## Screening of crystals that contain mercury for a specified shear modulus

We sought to identify which of 13 crystals that contain mercury has a shear modulus of 40 GPa, to within 3 GPa, by calculating the shear modulus of one candidate at a time with MACE-MPA-0 in MACE. Prior calculations have established the mean nearest-neighbour distance of all the candidates, and we summarise them as follows.

```
candidate            mean nearest-neighbour distance (Å)
Hf2ZnHgO6 (R-3)                                     2.06
Hf2ZnHgO6 (R32)                                     2.06
CsHg2 (cubic Laves)                                 3.65
MnHg5Te4Se2 (Cm)                                    2.73
MgHgSi2S6 (R3)                                      2.35
BeHgS2 (R3m)                                        2.23
ZnHg3S4 (P6_3mc)                                    2.45
MgCd3HgTe5 (Imm2)                                   2.86
MgHg3S2O2 (P3m1)                                    2.33
Zn5HgTeS5 (P3m1)                                    2.41
HgPd3C (Pm-3m)                                      2.26
Mn6ZnHgCN (P4/mmm)                                  2.11
Zn2HgO3 (R-3m)                                      2.08
```

Among crystals that contain mercury, earlier results show that a larger mean nearest-neighbour distance generally goes with a lower shear modulus. This trend guided the choice of candidates.

For the first candidate, BeHgS2, the calculation gave 24 GPa. To raise the value, a candidate with a smaller mean nearest-neighbour distance was selected. Hf2ZnHgO6 (R-3), with 2.06 Å, gave 78 GPa. Joining the last two results by a straight line gives a mean nearest-neighbour distance of approximately 2.18 Å for the target. The candidate nearest to this, Mn6ZnHgCN (2.11 Å), returned 75 GPa. The search was therefore concluded without a match. The results, taken together with the guiding rule, place the mean nearest-neighbour distance of the sought crystal between 2.11 Å and 2.23 Å, whereas no remaining candidate lies in that interval. Of the crystals examined, BeHgS2 came nearest, with 24 GPa.